### Screening crystals that contain silver for a target maximum atomic spin moment

The aim here is to find which of 10 crystals that contain silver has a maximum atomic spin moment of 0.5 μB within 0.1 μB, calculating the maximum atomic spin moment with PBE in FLEUR for one candidate at a time.

The table below lists the density of states near the Fermi level of each candidate, as known from earlier calculations.

| candidate | DOS within 0.2 eV of the Fermi level (states/eV per atom) |
|---|---|
| K2CoAgF6 (Fm-3m) | 1.0 |
| AgRu (WC type) | 1.2 |
| Mn2Ag3Pd3 (I4mm) | 0.3 |
| AgPtRu4 (P4/mmm) | 1.7 |
| Ti2Co3Ag (R-3m) | 1.5 |
| Co3Ag (Cu3Au type) | 1.1 |
| Co2NiAg (Pmm2) | 1.2 |
| CoCuAgSn (F-43m) | 0.7 |
| Mn2GaAg4Si (R-3m) | 0.3 |
| CoAg (R-3m) | 1.0 |

Among crystals that contain silver, a higher density of states near the Fermi level has mostly gone along with a smaller maximum atomic spin moment in earlier results, which served as a guide in this search.

The first candidate is Ti2Co3Ag, whose maximum atomic spin moment comes out as 1.2 μB.

To bring the value down, the search moves to a higher density of states near the Fermi level and takes AgPtRu4 (1.7 states/eV per atom), which gives 0.5 μB.

This is the crystal the search was looking for, so no further candidates were examined.